**Looking through crystals of 5 elements for a target band gap**

The goal here is to find, among 12 crystals of 5 elements, a crystal with a band gap of 1.348 eV, within 0.100 eV. Each candidate is calculated separately with PBE in CP2K. The crystal structures were relaxed beforehand with PBEsol, a different method from the one used for these calculations.

For every candidate, the mean atomic mass is already known. It is given in the following table.

| candidate | structure | mean atomic mass (u) |
|---|---|---|
| KLaNbBiO6 | F-43m | 57.6 |
| Mg2Cd2SiGeO8 | Imm2 | 35.9 |
| AlGaIn4Sb4As2 | Cm | 99.4 |
| BaHfTiSnO6 | F-43m | 57.8 |
| Zr2HfSnSe2O6 | Fmm2 | 61.1 |
| NaLiMoSnO6 | R3 | 34.1 |
| Al8CoNiRh2Ru4 | Cmmm | 59.0 |
| SrZrTiSnO6 | F-43m | 44.1 |
| TaNbAl2Pb4O12 | I4/mmm | 67.4 |
| RbLiTaNbO6 | R3m | 46.2 |
| BaSrZrSnO6 | F-43m | 53.1 |
| Sn2Pb2TeSeS2 | Pm | 115.3 |

Among crystals of 5 elements, earlier results suggest that the band gap is mostly smaller when the mean atomic mass is higher. The search makes use of this trend. We begin with Mg2Cd2SiGeO8. Its band gap comes out as 1.750 eV. The value lies above the target. We therefore choose a crystal with a higher mean atomic mass, namely SrZrTiSnO6 (44.1 u), which gives 2.318 eV. The result for SrZrTiSnO6 went the wrong way, despite the rule of thumb. The mean atomic mass alone does not settle the question, so we keep searching. Since the result is above the target, we look for a higher mean atomic mass. Zr2HfSnSe2O6, at 61.1 u, gives 1.311 eV. Since this is close enough to 1.348 eV, we have found the crystal and stop here after three runs.